At which thickness of a film with (010) faces does the mean nearest-neighbour distance of Si6GeC (Cm) reach 2.06 Å, within 0.01 Å? Calculations with MACE-MPA-0 in MACE 0.3.16 answer this. Runs can be performed at 3.7, 5.5, 7.3 and 9.1 Å and at no other setting.

Starting at 7.3 Å gives 2.12 Å. Since the result is too high and the direction is not yet known, a second run at 5.5 Å follows, giving 2.10 Å. Not far enough yet. Continuing to 3.7 Å gives 2.06 Å. This meets the target within the tolerance, and no further runs are needed.

All runs described above, in order of execution:

```
thickness (Å)  mean nearest-neighbour distance (Å)
7.3                                           2.12
5.5                                           2.10
3.7                                           2.06
```